For ReMoO6 (P4/mmm), we search for the biaxial strain in the (001) plane that gives a density of 5.975 g/cm³ within 0.020 g/cm³. The runs use PET-MAD-S 1.6 in UPET 0.3.1. Calculations are available only at -2, -1, 0, +1 and +2 %.

We start at 0 %. This gives 5.872 g/cm³. So far the value is too low. The next setting is −2 %, chosen because stretching a crystal usually lowers its density. It gives 6.090 g/cm³.

A linear estimate from the last two runs gives about −0.9 %. We run at −1 %, the closest setting, and obtain 5.980 g/cm³. This is within the tolerance of the target, so the search stops.